This part of the work searches over strain along [010] under uniaxial stress for CoRu3 (Imm2) until its density of states near the Fermi level matches 1.12 states/eV per atom to within 0.01 states/eV per atom, using PBEsol calculations in VASP 6.6.1. The available settings are -3, -1.5, 0, +1.5 and +3 %, and nothing in between can be run.

At 0 %, the starting point, the result is 1.06 states/eV per atom. Too low so far. To see which way the value moves, we ran a second point at −3 % and got 1.01 states/eV per atom. The linear estimate from the two most recent runs is about +3.6 %, so we went to the nearest available setting, +3 %. That gives 1.16 states/eV per atom. A straight line through the last two runs reaches the target at about +1.4 %. The nearest setting we can use is +1.5 %, which gives 1.10 states/eV per atom. Between the neighbouring settings +1.5 % and +3 % lies the target of 1.12 states/eV per atom, and neither result lands within the tolerance. The nearest is +1.5 % at 1.10 states/eV per atom. For reference, a straight line through both results hits 1.12 states/eV per atom at about +2.0 %.